Among 10 crystals with the rock-salt structure, the workflow seeks one with a minimum direct gap within 0.20 eV of 2.45 eV, calculating the minimum direct gap with PBE+D4 in CP2K for one candidate at a time. The table lists the formation energy for each candidate, taken from earlier calculations.

```
candidate,formation energy (eV/atom)
AgI,-0.4516
AgBr,-0.4973
NaCl,-1.9418
AgCl,-0.5340
SrO,-2.8110
RbCl,-2.0794
NaF,-2.7470
LiH,-0.4858
LiCl,-1.9881
LiF,-3.0052
```

Within crystals with the rock-salt structure, candidates with a higher formation energy have mostly shown a smaller minimum direct gap in earlier results, which directs the selection.

The first candidate is RbCl, with a minimum direct gap of 4.89 eV. Too high. A candidate with a higher formation energy is next, AgCl (−0.5340 eV/atom), which gives 3.01 eV. This is too high, so the next candidate has a higher formation energy: AgI, with −0.4516 eV/atom. It gives 2.49 eV. This crystal is the match, found after three runs.